Finding the share of Si replaced by Ge at which SiO2 (P6_322) reaches a given lattice parameter a

In this exercise, the share of Si replaced by Ge is varied until the lattice parameter a of SiO2 (P6_322) equals 5.1356 Å within 0.0050 Å. The values are calculated with PBE using VASP. Runs may be carried out at 0, 25, 50, 75 and 100 %, and at no other settings.

The first run, at 75 %, gives 5.1725 Å. This value is too high. One run alone cannot show which way to go, so we next calculate at 100 %, with the result 5.2070 Å. A linear estimate from the last two results places the target near 48 %. We therefore run at 50 %, the nearest setting available, and obtain 5.1362 Å. This agrees with the target within the tolerance, and the search concludes.